At what biaxial strain in its plane does the band gap of ScSbSe3 (single layer) reach 1.022 eV, within 0.006 eV? We answer this with calculations using LDA in Quantum ESPRESSO 7.5. The crystal structures used here had been relaxed beforehand with r2SCAN. Only the following settings are available for runs: -0.8, 0, +0.8 and +1.6 %.

The first run, at +0.8 %, gives 1.037 eV. We are above the target and do not yet know in which direction the value falls, so a second run is made at +1.6 %. It yields 1.006 eV. The available settings +0.8 % and +1.6 % are neighbours, and the target of 1.022 eV lies between their results, yet neither result is within the tolerance. The closest of the two is +0.8 %, with 1.037 eV. A straight line between the two results reaches the target at about +1.19 %.